To identify which of 10 crystals of space group P4/mmm has a Debye temperature of 260 K, within 10 K, candidates are calculated singly with PET-OMat-S in UPET 0.3.1.

Previously calculated values of mean nearest-neighbour distance are as follows.

```
candidate	mean nearest-neighbour distance (Å)
In2Ni	2.70
VRuN2	2.09
Mn3FeNi4	2.51
Hf2AlCu	2.84
Pb2TeS	3.16
Mn4Al5Co	2.57
Zr3HfN4	2.27
InAuPd2	2.86
Sr2CaAsBr3	3.07
Mg3SnTe2S2	2.76
```

As a guide, earlier data on crystals of space group P4/mmm show that the Debye temperature is mostly lower for those whose mean nearest-neighbour distance is larger.

First, Mn4Al5Co is calculated. Its Debye temperature is 583 K.

Since the value exceeds the target, a crystal with a larger mean nearest-neighbour distance is chosen next. This is Pb2TeS, at 3.16 Å, which gives 182 K.

Drawing a straight line through the two latest results gives a mean nearest-neighbour distance of roughly 3.05 Å. Among the candidates left, Sr2CaAsBr3 (3.07 Å) is closest and gives 237 K.

This is below the target, so the next candidate has a smaller mean nearest-neighbour distance: InAuPd2, with a mean nearest-neighbour distance of 2.86 Å. It gives 251 K.

The search ends here, since this crystal meets the target within the tolerance.